## Searching crystals that contain aluminium for a wanted minimum direct gap

Among 12 crystals that contain aluminium, we look for one whose minimum direct gap comes to 4.5 eV, with a tolerance of 0.2 eV. We compute the minimum direct gap candidate by candidate, using evGW0@r2SCAN in VASP 6.6.1. The calculations use crystal structures that we relax beforehand with r2SCAN. Before the search, we collect the known mean atomic mass of every candidate in a table.

```
candidate	structure	mean atomic mass (u)
MgAl2Se4	I-42m	56.3
BaZrAl2O6	P4/mmm	37.9
AlGa2In2P5	R3m	55.1
AlGaIn2Te4	I-42m	104.6
Al3SbAsP	Cm	51.4
AlGa4In3N8	Pm	47.6
BaTiAl2O6	P4/mmm	33.5
GaAlN2	R-3m	31.2
Sc2AlGaN4	I-4	30.3
ScAl3C3	P6_3/mmc	23.1
Al2O3	Cmc2_1	20.4
LaYAl2O6	P4/mmm	37.8
```

Earlier results show a trend for crystals that contain aluminium. When their mean atomic mass is higher, their minimum direct gap is mostly smaller, so I let this guide the choice.

We start with Al2O3, whose minimum direct gap comes out at 7.8 eV. Since the last value is too high, the next candidate is AlGa2In2P5, with a higher mean atomic mass of 55.1 u. We obtain 1.9 eV. The last two results suggest, by a straight line, a mean atomic mass of about 39.8 u for the target. Among the candidates left, BaZrAl2O6 (37.9 u) is nearest, and its result is 3.8 eV. Drawing a straight line through the last two points, we find the target at a mean atomic mass of roughly 31.6 u. We choose GaAlN2, whose mean atomic mass of 31.2 u lies closest, and obtain 4.6 eV. The search stops here, after four runs, because this crystal meets the target closely enough.